I went looking among 12 crystals that contain cobalt for one with a density of 8.224 g/cm³ (tolerance 0.200 g/cm³), running GPAW with PBE on one candidate after another. For guidance I used the known mean atomic mass of each candidate, given in this table.

```
candidate              mean atomic mass (u)
ZrCoAs (half-Heusler)                 75.03
TaCo2Rh (P4/mmm)                     100.43
NbCoPb (half-Heusler)                119.68
AlCo (NiAs type)                      42.96
TiCo (R-3m)                           53.40
LiScCoH5 (P4/nmm)                     14.48
Fe3Co2Ni (Cmmm)                       57.35
SrCoO2 (P4/mmm)                       44.64
Co4CuPd (P4/mmm)                      67.62
Fe3Co5 (Pmm2)                         57.78
MnCo2Ge (Heusler)                     61.36
Al3Co4Si (R3)                         43.10
```

Earlier results for crystals that contain cobalt show that those with a higher mean atomic mass mostly have a higher density, so I used that to guide my choice.

1. I began with Fe3Co5 and found a density of 8.463 g/cm³.
2. The result exceeded the target, and a candidate with a lower mean atomic mass was chosen, TiCo at 53.40 u. This gave 6.692 g/cm³.
3. That was too low. I tried Fe3Co2Ni next, with a mean atomic mass of 57.35 u, which is higher, and found 8.222 g/cm³.

That makes this the crystal I was after, matching 8.224 g/cm³ closely enough.